For AgBr (rock salt), the share of Br replaced by Cl giving a density of 6.194 g/cm³, to within 0.040 g/cm³, was sought through a series of calculations with SevenNet-0 in SevenNet. Calculations could be carried out only at 0, 25, 50, 75 and 100 %.

The run at 100 % came first and gave 5.372 g/cm³. The first run, at an extreme setting, had fallen short of the target. With only one direction open, 50 % came next. Its result was 5.778 g/cm³. The change was in the right direction but too small. A run further along, at 0 %, gave 6.215 g/cm³. This met the tolerance, and the search stopped after three runs. By interpolation between the runs, a result of exactly 6.194 g/cm³ would correspond to about 2.4 %.